We look for a crystal among 10 crystals that contain tin whose minimum direct gap is 0.69 eV, to within 0.06 eV. Each candidate is calculated in turn, using LDA in SIESTA 5.4.2.

The table below gives the mean nearest-neighbour distance of each candidate, taken from earlier calculations.

```
candidate          structure  mean nearest-neighbour distance (Å)
CdGe2SnO7                 C2                               1.8272
BaSnO3      cubic perovskite                               2.2262
TiSnS4                  P3m1                               2.4877
MoSn2                 P6_222                               2.8724
Cd2SnPb2S5               R3m                               2.7807
MgSnO2                  I4mm                               2.0556
SnPbP2                  P3m1                               2.5568
SiSn             zinc blende                               2.5852
Si7Sn                  P-4m2                               2.3855
HfSnS4                 P-3m1                               2.5458
```

Earlier results indicate a rule for crystals that contain tin. Those with a larger mean nearest-neighbour distance mostly show a smaller minimum direct gap. The search relies on this rule.

We start with MoSn2. The calculation gives 0.30 eV.

This is too low. A crystal with a smaller mean nearest-neighbour distance is next: SiSn, with 2.5852 Å. It gives 0.67 eV.

The tolerance is met by this crystal. The search took two runs in total.